The aim was to find, among 14 crystals of space group Fm-3m, one whose effective electron mass is 0.92 mₑ to within 0.03 mₑ, calculating candidates one after another with PBE in the unnamed plane-wave code. The table below lists the minimum direct gap of each candidate, as known from earlier calculations.

```
candidate   minimum direct gap (eV)
CsTlCl3                       1.563
Cs2AlCuCl6                    0.639
YF3                           6.075
Rb2SiF6                       6.952
KLaSn2O6                      1.123
Cs2YAgF6                      3.593
Mg2TaAlO6                     1.600
ZrHfPb2O6                     2.364
Rb2SnCl6                      2.526
Tl2SnCl6                      2.453
KScTi2O6                      1.151
Ba2TaAlO6                     3.640
KLaHf2O6                      2.582
ScTaPb2O6                     2.604
```

In earlier results for crystals of space group Fm-3m, the effective electron mass was mostly larger where the minimum direct gap was larger. The search uses this as a guide. For ZrHfPb2O6, the first candidate, the effective electron mass is 0.28 mₑ. Since the result is too low, we chose Cs2YAgF6, whose minimum direct gap is larger at 3.593 eV, and obtained 0.56 mₑ. The value is below the target, and the next candidate therefore has a larger minimum direct gap. For Ba2TaAlO6, with 3.640 eV, the result is 0.91 mₑ. The result falls within the tolerance, so this is the crystal the search was looking for.